Among 11 crystals that contain calcium, one with a maximum zone-centre phonon frequency without LO shift of 910 cm⁻¹, within 60 cm⁻¹, is sought. Candidates are calculated one at a time with HSE06 in the unnamed plane-wave code.

The table lists the known mean atomic mass of every candidate.

| candidate | mean atomic mass (u) |
|---|---|
| Ca2ScBiO6 (R-3) | 43.01 |
| Ca2AuBrO2 (R-3m) | 64.84 |
| Ca2SiO4 (I4/mmm) | 24.61 |
| Sr2CaRuO6 (I4/m) | 41.24 |
| Ca2ScRuO6 (Fm-3m) | 32.22 |
| CaPbO3 (R-3) | 59.05 |
| CaC2 (C2/m) | 21.37 |
| CaSiF6 (Fm-3m) | 22.77 |
| CaCd3O4 (Pm-3m) | 55.16 |
| Ca3MgC4N8 (R-3m) | 19.04 |
| Ca2ZnWO6 (I4/m) | 42.54 |

Earlier results for crystals that contain calcium show that those with a higher mean atomic mass mostly have lower values of maximum zone-centre phonon frequency without LO shift. This guides the choice.

1. First comes Ca3MgC4N8, which gives 2118 cm⁻¹.
2. This is more than the target, which points toward a higher mean atomic mass. CaCd3O4, with 55.16 u, gives 403 cm⁻¹.
3. Through the last two results, a straight line meets the target near a mean atomic mass of 44.48 u. Ca2ScBiO6, with 43.01 u, is closest of those left and gives 714 cm⁻¹.
4. By a straight line through the last two points, the target lies at a mean atomic mass near 35.35 u. The closest candidate left, Ca2ScRuO6 at 32.22 u, yields 895 cm⁻¹.

Being close enough to 910 cm⁻¹, this crystal ends the search.